# Finding a target effective electron mass within sheets that contain selenium

The question is which of 8 sheets that contain selenium reaches an effective electron mass of 0.383 mₑ, within 0.006 mₑ. I compute the candidates one by one with rVV10 in VASP 6.6.1.

The table gives the band gap of each candidate, taken from earlier calculations.

| candidate | form | band gap (eV) |
|---|---|---|
| PbSeO3 | 3 layers | 2.8 |
| MoSe2 | 4 layers | 0.9 |
| Hf4SeS7 | single layer | 1.1 |
| Al2Se5 | single layer | 1.4 |
| Sn4SeS7 | single layer | 1.2 |
| Th2SeS5 | 2 layers | 1.4 |
| HfIn2Se3 | single layer | 0.5 |
| AsSe2 | 2 layers | 1.1 |

For sheets that contain selenium, a larger band gap has mostly gone with a smaller effective electron mass in earlier results, and this guided my choice.

Starting with Th2SeS5, I obtain an effective electron mass of 0.350 mₑ.

To bring the value up, I pick Sn4SeS7, with a smaller band gap (1.2 eV), and get 0.389 mₑ.

So this crystal is the one I was looking for, found after two runs.